Among 10 films that contain germanium, we look for one whose ionisation energy is 6.210 eV, give or take 0.200 eV, using SCAN in VASP to calculate one candidate after another. Before these calculations, the crystal structures were relaxed with r2SCAN. The table shows the band gap for every candidate, taken from earlier calculations.

| candidate | crystal structure | film | band gap (eV) |
|---|---|---|---|
| ZrSiGe2O8(100) | Cmmm | 9.3 Å | 1.407 |
| MgGeO2(001) | Pnma | 10.1 Å | 2.031 |
| GeO2(0001) | P3_221 | 11.4 Å | 4.100 |
| Si3Ge(010) | Pmc2_1 | 20.1 Å, H-capped | 0.793 |
| Al2SiGeO7(010) | Cm | 11.8 Å | 3.564 |
| GeSiC2(100) | P-4m2 | 4.7 Å, H-capped | 3.049 |
| Al2Ge2O7(001) | C2/c | 13.7 Å | 4.006 |
| SiGe(10-10) | wurtzite | 16.9 Å, H-capped | 0.854 |
| Si4GeSn(11-20) | P3m1 | 6.1 Å, H-capped | 1.688 |
| SiGeO4(110) | C222_1 | 15.0 Å | 4.948 |

The search is guided by earlier results for films that contain germanium, in which a larger band gap usually came with a higher ionisation energy. We begin with SiGeO4(110). Its ionisation energy comes out as 8.636 eV. The result is too high. Aiming lower, we pick a candidate with a smaller band gap, namely GeSiC2(100) with 3.049 eV, and obtain 5.063 eV. A straight line through the last two results puts the target at a band gap of about 3.659 eV. Of the crystals left, Al2SiGeO7(010) comes nearest, at 3.564 eV, and gives 7.399 eV. The search ends without a match. Going by the results so far and the rule that steered the search, the crystal sought should have a band gap between 3.049 eV and 3.564 eV, yet none of the untried candidates falls in that range. The closest result came from GeSiC2(100), at 5.063 eV.